Using GPAW at the PW91 level, we search for the strain along a shortest lattice vector under uniaxial stress that brings the band gap of GaSe (single layer) to 1.837 eV within 0.008 eV. The accessible settings are limited to -1, -0.5, 0, +0.5 and +1 %.

Initially, at 0 %, the value is 1.800 eV. This is too low, and one run does not indicate the direction, so a second run at -0.5 % follows. It gives 1.840 eV. This lies within the tolerance of the target, so the search ends after two runs. Between the runs, interpolation puts exactly 1.837 eV at approximately -0.462 %.